This search varies the biaxial strain in the (001) plane for HfCo2 (cubic Laves). The target is a volume per atom of 12.658 Å³, give or take 0.010 Å³. The calculations use PBEsol in VASP. The settings available for runs are -1.5, -1, -0.5 and 0 %, and no others.

At -1 %, the first run yields 12.732 Å³.

The value so far is too high. We know that stretching a crystal usually gives it more volume. This points to -1.5 % as the next setting. It gives 12.665 Å³. This is close enough to the target of 12.658 Å³. The search is complete.